For MgAl (R-3m), we search for the share of Al replaced by In at which the shear modulus equals 22 GPa within 1 GPa. All runs use PET-MAD-S 1.6 in UPET. The set of possible settings consists of 0, 25, 50, 75 and 100 % and nothing in between.

The first run, at 25 %, gives 28 GPa. Since the value is too high and the direction unknown, we add a run at 0 %. It returns 31 GPa. Through the last two results, a straight line hits the target near 75 %. At 75 %, the nearest setting we can use, we get 22 GPa. The result meets the target 22 GPa within the tolerance, and we stop here after three runs.